Finding the uniaxial strain along z that gives Ga2O3 (corundum) a chosen minimum direct gap

Which uniaxial strain along z gives Ga2O3 (corundum) a minimum direct gap of 3.04 eV, within 0.01 eV? This is found by calculation, with PBEsol in the unnamed code. The choice is restricted to -3, -2.25, -1.5, -0.75 and 0 %.

A first run is made at −3 %. It gives 3.15 eV. Since the first run sat at the edge of the available settings and its value was too high, the remaining settings all lie on one side. Of these, −1.5 % is tried next and gives 3.10 eV. On a linear estimate the target lies at about +0.30 %. The nearest setting that can be used is 0 %. It gives 2.95 eV. Drawing a straight line through the last two results puts the target near −0.90 %. At −0.75 %, the nearest available, the value is 3.04 eV. The result is within the tolerance. The search is complete after four runs.